# Search over thickness of a film with (010) faces for the mean nearest-neighbour distance of CaO2 (C2/c)

CaO2 (C2/c), mean nearest-neighbour distance. Want 1.7365 Å, within 0.0010 Å. Will scan thickness of a film with (010) faces. r2SCAN calculations in the unnamed plane-wave code. We can compute at 3.5, 5.3, 7.1 and 8.9 Å and at no other settings.

Started at 7.1 Å. Result: 1.7501 Å.

Too high. Probe at 3.5 Å to find the direction. It gives 1.7360 Å.

This is within the tolerance of the target. The search ends.